The aim is to identify, among 12 crystals of three elements, one with a volume per atom of 29.7 Å³ (within 0.8 Å³), calculating candidates one after another with r2SCAN in VASP 6.6.1. For each candidate, the known mean atomic mass is given in the following table.

```
candidate              mean atomic mass (u)
VMoGe4 (Pmc2_1)                          73
AuSi2N3 (Cmc2_1)                         49
Mg4Te3Se (P-4m2)                         70
Be2Cd3Te5 (R3m)                          99
SrSnO3 (R-3c)                            51
Cs3RbAu4 (Im-3m)                        159
TaGaC2 (P6_3mc)                          69
NbCoSb (half-Heusler)                    91
HfTaCu2 (P-6m2)                         122
Na2PdC2 (P-3m1)                          35
Zr3HfO8 (P-43m)                          48
Ga2SbP (Pmc2_1)                          73
```

For crystals of three elements, earlier results indicate that the volume per atom is mostly larger where the mean atomic mass is higher. This relation was used to choose candidates.

1. To begin, Ga2SbP is taken, giving a volume per atom of 24.2 Å³.
2. Below target. Next is Be2Cd3Te5, chosen for its higher mean atomic mass (99 u), with the result 30.1 Å³.

Hence this crystal is the one being looked for, and no further candidates need to be examined.